Screening crystals of space group Pmc2_1 for a given mean nearest-neighbour distance

The aim is to find, among 10 crystals of space group Pmc2_1, a crystal whose mean nearest-neighbour distance is 2.213 Å within 0.020 Å. Each candidate is calculated in turn with PBEsol in the unnamed plane-wave code. Known for all candidates is the mean atomic mass, listed here:

| candidate | mean atomic mass (u) |
|---|---|
| HfMoO5 | 50.63 |
| ZrTiO4 | 33.85 |
| GaInSbAs | 95.31 |
| PdPtSi2 | 89.42 |
| CoPtSi2 | 77.55 |
| Nb2SiC | 56.48 |
| MoSnO5 | 42.09 |
| GaBP2 | 35.62 |
| TiPdSi2 | 52.61 |
| VCo2WSi2 | 68.14 |

The choice rests on earlier results for crystals of space group Pmc2_1, in which a higher mean atomic mass mostly comes with a larger mean nearest-neighbour distance.

The first candidate is PdPtSi2, and its mean nearest-neighbour distance comes out as 2.425 Å. The result is too high. Next is VCo2WSi2, whose mean atomic mass is lower at 68.14 u, and it gives 2.319 Å. A linear estimate puts the target near a mean atomic mass of 46.86 u, so HfMoO5, the nearest remaining at 50.63 u, comes next. The result is 1.833 Å. The result is too low. Next is Nb2SiC, whose mean atomic mass is higher at 56.48 u, and it gives 2.227 Å. This crystal is the one that was looked for, so the search ends here.